For ZnO (wurtzite), the share of Zn replaced by Cd is to be found at which the lattice parameter c equals 5.62 Å within 0.02 Å. Runs are made with PBEsol in the unnamed plane-wave code. Only the settings 0, 33.3, 66.7, 83.3 and 100 % can be used for runs.

Starting at 66.7 %, the calculation yields 5.47 Å.

This is too low. Since one run does not show which direction to take, a second run is made at 83.3 %, giving 5.61 Å.

Agreement with the target within the tolerance is reached, and the search is closed, two runs having been made.